The question is which of 10 sheets that contain iodine has a band gap of 0.839 eV, within 0.060 eV. I calculated the band gap for one candidate at a time, with rev-vdW-DF2 in VASP 6.6.1.

From earlier calculations we have the mean nearest-neighbour distance for each candidate:

| candidate | form | mean nearest-neighbour distance (Å) |
|---|---|---|
| LiFeI4 | single layer | 2.77 |
| SrPbPI | turned 180°, Pb over Sr | 3.00 |
| CoNiAsI | 2 layers | 2.33 |
| GeI2 | single layer | 3.02 |
| BiSbS2I2 | 2 layers | 2.78 |
| In2IBr | 3 layers | 3.13 |
| Na2ReI6 | single layer | 2.84 |
| MoPI | 4 layers | 2.56 |
| NiICl | 2 layers | 2.53 |
| ZrI2 | single layer | 2.93 |

Among sheets that contain iodine, a larger mean nearest-neighbour distance mostly goes with a larger band gap. That is what earlier results show. It guided my choice here.

1. I started with CoNiAsI, which gives 0.000 eV.
2. The result is below the target. I moved to a crystal with a larger mean nearest-neighbour distance, MoPI with 2.56 Å. It comes out at 0.000 eV.
3. This falls short. Na2ReI6 has a larger mean nearest-neighbour distance, 2.84 Å, so I tried it next. It gives 0.849 eV.

So this is the crystal that meets 0.839 eV.